The question here is at which biaxial strain in the (11-20) plane the volume per atom of AlP (NiAs type) reaches 15.82 Å³, to within 0.02 Å³. We answer it with r2SCAN calculations in the unnamed code. The set of possible runs is fixed: -2.25, -1.5, -0.75 and 0 %.

At 0 %, the first value obtained is 15.99 Å³. So far the result is too high, and we know that stretching a crystal usually gives it more volume. That points to -1.5 % as the next setting. It gives 15.68 Å³. From a straight line through the last two runs, the target should lie near -0.82 %. A run at -0.75 %, the nearest setting on offer, gives 15.83 Å³. That is within the tolerance, and the search is complete.